A search by band gap among crystals of four elements

Calculations with PBE+D3 in CP2K, one candidate at a time, should find which of 13 crystals of four elements has a band gap of 0.86 eV within 0.10 eV. We know the formation energy of each candidate from earlier calculations, and the table shows these values.

| candidate | formation energy (eV/atom) |
|---|---|
| BiSbSe2Cl2 (P2_1/m) | -0.63 |
| SiGeSn2O8 (P1) | -1.60 |
| In3SbAsP (P3m1) | -0.17 |
| AlIn3As3N (P3m1) | -0.18 |
| AlGa2InO6 (Cm) | -1.97 |
| Ga2InSbN2 (P3m1) | -0.24 |
| AlIn3SbN3 (R3m) | 0.05 |
| AlGa2InO6 (R3) | -2.06 |
| Li2HgSiTe4 (I-42m) | -0.45 |
| Al3Ga4As6P (I-4m2) | -0.45 |
| La2LuAlO6 (C2/m) | -3.37 |
| Ga4SbAs2P (P-42m) | -0.31 |
| Mg2Cd2Te3Se (C2) | -0.73 |

Earlier results for crystals of four elements guide the search. In these crystals, the band gap is mostly smaller when the formation energy is higher.

1. We begin with La2LuAlO6 and obtain 3.72 eV.
2. Since the value is too high, we choose BiSbSe2Cl2, with a higher formation energy of -0.63 eV/atom. The calculation gives 1.38 eV.
3. A linear estimate gives a formation energy of about -0.02 eV/atom. AlIn3SbN3 comes nearest among the remaining candidates, with 0.05 eV/atom, and its result is 0.00 eV.
4. A straight line through the last two results puts the target at a formation energy of about -0.37 eV/atom. Among the crystals left, Ga4SbAs2P comes nearest with -0.31 eV/atom, and it gives 0.00 eV.
5. Too low, so we pick a crystal with a lower formation energy, namely Li2HgSiTe4 at -0.45 eV/atom. It yields 0.83 eV.

With this result, the search has found the crystal it needs.